The search covers 13 crystals that contain tin, with the aim of finding a band gap of 1.5 eV (tolerance 0.1 eV). Candidates were calculated one after another with PBEsol in CP2K 2026.2. Atomic positions and cell parameters were taken from earlier relaxations with r2SCAN. Known values of the mean atomic mass for the candidates are as follows.

\begin{tabular}{lrr}
\hline
candidate & structure & mean atomic mass (u) \\
\hline
In4Au3Sn & P4mm & 146.11 \\
BaSrZrSnO6 & F-43m & 53.09 \\
Cs2SnCl6 & Fm-3m & 66.36 \\
Ti2SnPbO6 & P4/mmm & 51.76 \\
CuAgPdSn & R3m & 99.14 \\
CaSn2PbO6 & P4/mmm & 58.07 \\
Ti6AlSn & P-3m1 & 54.11 \\
Si2SnO6 & C2 & 30.10 \\
LiInAuSn & F-43m & 109.36 \\
Sc2Sn2O7 & Fd-3m & 39.94 \\
ZrSn2Pb3O9 & Pmm2 & 72.95 \\
SnSiO4 & I-4 & 35.13 \\
KLaZrSnO6 & I-4 & 48.39 \\
\hline
\end{tabular}

For crystals that contain tin, earlier results indicate that the band gap tends to be smaller when the mean atomic mass is higher. This was used to select the next candidate. The search starts with LiInAuSn, which gives 0.0 eV. Since the value falls short of the target, ZrSn2Pb3O9 was taken next because of its lower mean atomic mass of 72.95 u. The result is 1.5 eV. This crystal is the one sought, and the search ends after two runs.